# Tuning the mean nearest-neighbour distance of AlGa2InSb4 (Pmm2) by strain along [100] under uniaxial stress

Objective: find the strain along [100] under uniaxial stress at which the mean nearest-neighbour distance of AlGa2InSb4 (Pmm2) reaches 2.6821 Å within 0.0007 Å. Each run is an r2SCAN calculation in VASP. Runs are available only at the following settings: -1.5, -1, -0.5 and 0 %.

At -1 %, the calculated value is 2.6844 Å. As stretching a crystal usually moves its atoms apart, a value that is too high indicates on which side to continue. The next run uses -1.5 % and yields 2.6808 Å. No available setting meets the tolerance. The target of 2.6821 Å falls between the results for -1.5 % and -1 %, which are adjacent settings. Closest result: 2.6808 Å, with -1.5 %. A straight line between the two results gives the target at approximately -1.32 %.